**Selection of a crystal by formation energy from crystals of space group P-6m2 that contain sulfur**

The target was a formation energy of -0.8614 eV/atom, within 0.0600 eV/atom, among 12 crystals of space group P-6m2 that contain sulfur. Calculations used PBE in VASP, one candidate at a time.

Values of mean nearest-neighbour distance for all candidates were available from earlier calculations and are tabulated below.

<table>
<tr><th>candidate</th><th>mean nearest-neighbour distance (Å)</th></tr>
<tr><td>CoCuS2</td><td>2.18</td></tr>
<tr><td>La4P2S3</td><td>2.87</td></tr>
<tr><td>Rb2HfCdS4</td><td>2.65</td></tr>
<tr><td>La2SnS2N2</td><td>2.53</td></tr>
<tr><td>Al4P2S3</td><td>2.41</td></tr>
<tr><td>LiScS2</td><td>2.52</td></tr>
<tr><td>Ni3GeS4O</td><td>2.20</td></tr>
<tr><td>BaLa3As3S</td><td>2.98</td></tr>
<tr><td>BaLa3P3S</td><td>2.95</td></tr>
<tr><td>Cu2SeS</td><td>2.52</td></tr>
<tr><td>Y2Se2S</td><td>2.77</td></tr>
<tr><td>Na2ZrWS4</td><td>2.60</td></tr>
</table>

The search drew on earlier results for crystals of space group P-6m2 that contain sulfur, in which a larger mean nearest-neighbour distance mostly coincided with a lower formation energy. The search began with Cu2SeS, which gave -0.0360 eV/atom. Too high. A larger mean nearest-neighbour distance was sought, and La4P2S3, at 2.87 Å, gave -1.6536 eV/atom. Linear estimate of the mean nearest-neighbour distance at the target: about 2.70 Å. Nearest remaining candidate: Rb2HfCdS4 (2.65 Å). Result: -0.8738 eV/atom. This crystal met the target, so the search stopped here.